At which share of As replaced by Sb does the lattice parameter a of BAs (zinc blende) reach 5.1513 Å, within 0.0200 Å? We answer this with calculations using PBE in Quantum ESPRESSO. We can only run the calculations at the following settings: 0, 25, 50, 75 and 100 %. Values in between are not available.

Our first run is at 100 %. It gives 5.2737 Å. Here is what we know so far: the first run used the end of the range, and its value is too high. The remaining settings all lie on one side of it. Trying 50 % next, we get 5.0522 Å.

Following a straight line through the last two runs, the target should be at about 72 %. So we try 75 %, the nearest available setting, and get 5.1638 Å. That is close enough to the target of 5.1513 Å, so the search stops here after three runs.